Search over biaxial strain in the (010) plane for a chosen strain normal to the plane of BaZrS3 (Pnma)

The task is to find the biaxial strain in the (010) plane at which the strain normal to the plane of BaZrS3 (Pnma) reaches 3.038 %, within 0.300 %. Calculations with CHGNet 0.3.0+D3(BJ) in the chgnet package answer this. Calculations are available only at -3, -1.5, +1.5 and +3 %.

The first run is at +3 %. It gives −2.388 %. A result that is too low calls for a change of setting. The change is chosen because a crystal that is stretched in a plane usually gets thinner across it. −1.5 % is taken next. It yields 1.427 %.

The straight line through the last two points gives −3.4 %. The nearest possible setting is −3 %. There the value is 3.201 %. This value is close enough to the target. The search is complete.